The question considered here is which biaxial strain in the (0001) plane brings the in-plane stress of BiSe (P-3m1) to 0.8 GPa, to within 0.1 GPa. It is answered by calculations in UPET with PET-MAD-S 1.6+D3(BJ). Runs were possible at -1.6, -0.8, +0.8 and +1.6 % only, and the discussion below is confined to these settings.

At -1.6 %, the initial calculation yields a value of -1.0 GPa. At +0.8 %, the calculation gives 0.4 GPa. This setting was selected because the preceding value was too low and because more stretching needs more tensile stress. Linear estimation from the two latest runs suggests a setting of about +1.49 %. The nearest available choice, +1.6 %, is calculated next and yields 0.9 GPa. With this result, the target of 0.8 GPa is met within the tolerance, and the search concludes after three runs.